Which of 9 crystals of space group C2 has a maximum zone-centre phonon frequency without LO shift of 724.6 cm⁻¹, within 10.0 cm⁻¹? This is found by calculations with r2SCAN in the unnamed code, one candidate at a time. Values of mean nearest-neighbour distance from earlier calculations are available for all candidates. They are shown here.

| candidate | mean nearest-neighbour distance (Å) |
|---|---|
| AlPSe2S2 | 2.15 |
| ScInSi2O7 | 1.71 |
| Si5Ge6Pb | 2.42 |
| GaPSe2S2 | 2.15 |
| Ge2Se3S | 2.30 |
| AlGaCu2Se2O2 | 2.07 |
| ZrSi5Ge6 | 2.42 |
| InPSe2S2 | 2.18 |
| Cd2Si2AsP3 | 2.34 |

Earlier results for crystals of space group C2 show that those with a larger mean nearest-neighbour distance mostly have a lower maximum zone-centre phonon frequency without LO shift. This is used to guide the choice.

1. A first calculation is made for ScInSi2O7. It gives 1151.1 cm⁻¹.
2. The result is too high. A larger mean nearest-neighbour distance is therefore sought. AlGaCu2Se2O2 is chosen (2.07 Å), and it gives 728.6 cm⁻¹.

This crystal is accordingly the one looked for, and no further crystals are examined.